# Tuning the electron affinity of WSe2 (P6_3/mmc) by number of layers

At which number of layers does the electron affinity of WSe2 (P6_3/mmc) come to 3.67 eV, to within 0.02 eV? This question is addressed through LDA calculations carried out in GPAW. The runs are restricted to 1, 2, 3 and 4 layers, and no other settings are available.

The initial run was made at 4 layers and produced 4.08 eV.

The first run used the setting at one end of the range, and its value came out too high. That leaves only the settings on one side, so 3 layers is tried next. It gives 4.04 eV.

As the last step did not go far enough, though in the right direction, the next setting was 1 layer. It produced 3.67 eV.

The result is within the tolerance, so no further runs are required.

All of the runs discussed in this section are collected below in chronological order.

| layers | electron affinity (eV) |
|---|---|
| 4 | 4.08 |
| 3 | 4.04 |
| 1 | 3.67 |